To find which of 14 crystals of four elements has a formation energy of −2.392 eV/atom within 0.090 eV/atom, I calculated the candidates one by one using MACE at the MACE-MPA-0 level.

The table below lists the mean nearest-neighbour distance of each candidate, taken from earlier calculations.

| candidate | mean nearest-neighbour distance (Å) |
|---|---|
| AuPdSn4Bi4 (P222_1) | 2.88 |
| Mg2SiSn2O8 (C2/m) | 1.93 |
| MgZnCu2O4 (Pm) | 1.97 |
| AlGa5As4P2 (R3) | 2.43 |
| ZrHf3C2N2 (P4mm) | 2.26 |
| Na4Mg2Se3S (Fmm2) | 2.71 |
| Zn3CdSeS3 (Amm2) | 2.42 |
| Cs2AuBiI6 (P4/mmm) | 3.26 |
| CaMg3CdO5 (Imm2) | 2.18 |
| LiHf2BiO6 (Fm-3m) | 2.22 |
| Ca2LiReO6 (Fm-3m) | 2.07 |
| ZnBePb2As4 (I-42m) | 2.43 |
| VMnAsP (P3m1) | 2.36 |
| Cu4SiGeO8 (I-4) | 1.78 |

Among crystals of four elements, a larger mean nearest-neighbour distance has mostly gone with a higher formation energy in earlier results. This guided the choice of candidates.

1. A first calculation for Na4Mg2Se3S gave −1.098 eV/atom.
2. With the result too high, a smaller mean nearest-neighbour distance was called for, and CaMg3CdO5 (2.18 Å) came next, giving −2.453 eV/atom.

With this result inside the tolerance, this crystal is the one sought, found after two runs.